In this example, runs with PET-OMat-S+D3(BJ) in UPET are made at different settings of biaxial strain in the (001) plane until the mean nearest-neighbour distance of Ta3VO10 (Pm) lies within 0.0008 Å of 1.8723 Å. Only the settings -0.8, 0, +0.8 and +1.6 % can be computed.

We begin at 0 %, which yields 1.8705 Å. This is too low. One run does not show which direction to take, so a second run is made at +0.8 %, giving 1.8637 Å. The last step went the wrong way. The next run is therefore on the other side, at -0.8 %, and gives 1.8747 Å. Neither -0.8 % nor 0 % gives a result within the tolerance, although these neighbouring settings bracket the target of 1.8723 Å. Of the two, 0 % is closer, with 1.8705 Å. Interpolating linearly between them gives about -0.34 % for the target.

In order of execution, the runs described above are as follows.

| strain (%) | mean nearest-neighbour distance (Å) |
|---|---|
| 0 | 1.8705 |
| 0.8 | 1.8637 |
| -0.8 | 1.8747 |